Goal: find the biaxial strain in the (001) plane that brings the volume per atom of YSe (rock salt) to 24.78 Å³ within 0.09 Å³, using PBE calculations in Quantum ESPRESSO 7.5. The settings open to me are -2, -1, 0, +1 and +2 %. Nothing in between can be run.

The first run, at 0 %, gives 23.98 Å³. The value so far is too low. Since stretching a crystal usually gives it more volume, I moved to +2 %, which gave 24.84 Å³. The result is within tolerance of the target, so no further runs are needed. Total: two runs.